## Target volume per atom of ZrAl3 (I4/mmm): search over the pressure

We search for the pressure that gives ZrAl3 (I4/mmm) a volume per atom of 15.547 Å³ within 0.100 Å³. The volume per atom is calculated with PET-OMat-S in UPET 0.3.1. Only the settings 0, 5, 10 and 15 GPa are available for calculation.

At 0 GPa, the first run yields 17.453 Å³.

The last result was too high. The relevant physical fact is that pressure lowers the volume per atom. Accordingly, 10 GPa was chosen next. This run gave 16.031 Å³.

The last two runs, joined by a straight line, point to about 13.4 GPa. The closest available setting, 15 GPa, gives 15.486 Å³.

The deviation from 15.547 Å³ is within the tolerance. In total, the search took three runs.